The density of 15 crystals of space group C2/m is calculated one by one with LAK (VASP 6.6.1) until one reaches 4.074 g/cm³ within 0.200 g/cm³. Known mean atomic mass for all candidates:

| candidate | mean atomic mass (u) |
|---|---|
| Mg6Te5Se | 71.90 |
| YAl5N6 | 25.65 |
| Mg2P2O7 | 20.23 |
| Sr2BiSbO6 | 60.20 |
| ZnSn2O3 | 58.47 |
| Mg2Bi2O7 | 52.60 |
| Si3GeO8 | 23.74 |
| Zr2HfTiO8 | 44.73 |
| W6C5 | 105.74 |
| Ti2SiGeO8 | 27.04 |
| Mg2Sb2O7 | 36.74 |
| TaAs2 | 110.26 |
| Li5TaSe5 | 55.50 |
| SiGeSn2 | 84.53 |
| Mg2As2O7 | 28.22 |

For crystals of space group C2/m, earlier results give a trend: where the mean atomic mass is higher, the density is mostly higher. The choice of candidates follows this. Mg2Sb2O7 first. Result 4.447 g/cm³. Above target. The next candidate, Mg2As2O7, has a lower mean atomic mass of 28.22 u and returns 3.920 g/cm³. This is the crystal sought. Search closed.